At which thickness of a film with (010) faces does the ionisation energy of In4AsP3 (Cm) reach 5.267 eV, within 0.010 eV? Calculations with PBEsol in GPAW with local orbitals answer this. The crystal structures were relaxed beforehand with r2SCAN. Runs can be performed at 4.2, 6.3, 8.4 and 10.5 Å and at no other setting.

Starting at 6.3 Å gives 5.402 eV.

The result exceeds the target, and one run cannot show the way, so a run at 4.2 Å follows. It yields 5.440 eV.

Since the last step led away from the target, the search turns to 8.4 Å, giving 5.269 eV.

The result is within the tolerance, so the search stops here, after three runs.